We search for the biaxial strain in the (001) plane at which the Fermi velocity of CoPd (P4/mmm) reaches 3.10 ×10⁵ m/s within 0.03 ×10⁵ m/s, computing each run with vdW-DF in SIESTA 5.4.2. A relaxation with PBEsol precedes these calculations and fixes the structures. Runs are possible only at -1, 0, +1 and +2 %, and the search therefore stays within this set.

At 0 %, the first calculation yields 3.28 ×10⁵ m/s. The result exceeds the target. We test -1 % to learn which way the value moves and get 3.44 ×10⁵ m/s. A straight line through the last two runs reaches the target at about +1.1 %. The nearest available setting is +1 %, and it gives 3.11 ×10⁵ m/s. The value falls within the tolerance. We stop the search.